Finding the pressure that gives NaBr (rock salt) the required band gap

Target: a band gap of 5.410 eV for NaBr (rock salt), within 0.030 eV. Setting varied: pressure. Method: r2SCAN in VASP. For this question, the choice is limited to 0, 1.5, 3 and 6 GPa, since those are the only settings at which runs are possible.

A first calculation at 0 GPa returns 5.046 eV. Starting from an extreme setting, the first result was too low. Settings on that side are exhausted by definition, so we move inward to 3 GPa. The result there is 5.406 eV. This falls inside the tolerance, so no further runs are needed. In total the search took two runs.